Sought: the biaxial strain in the (0001) plane that gives Sc3InN4 (R-3m) a band gap of 0.47 eV, within 0.02 eV. All runs were made with PBEsol in VASP 6.6.1. No settings other than -3, -2, -1 and 0 % were considered in the calculations.

First, a run at 0 % is performed, giving 0.58 eV. The extreme setting used first gave too high a value. Consequently, only the settings on one side were left to be tried, and the run with -2 % followed, yielding 0.41 eV. A straight line through the last two runs reaches the target at about -1.3 %. The nearest available setting is -1 %, which gives 0.50 eV. Between the neighbouring settings -2 % and -1 % the result passes through the target 0.47 eV, but neither setting gives a value within the tolerance. A straight line through the two results meets the target at about -1.3 %. The closer setting is -1 %, with 0.50 eV.

A complete record of the runs, arranged in the order in which they were made, is given in the table below.

| strain (%) | band gap (eV) |
|---|---|
| 0 | 0.58 |
| -2 | 0.41 |
| -1 | 0.50 |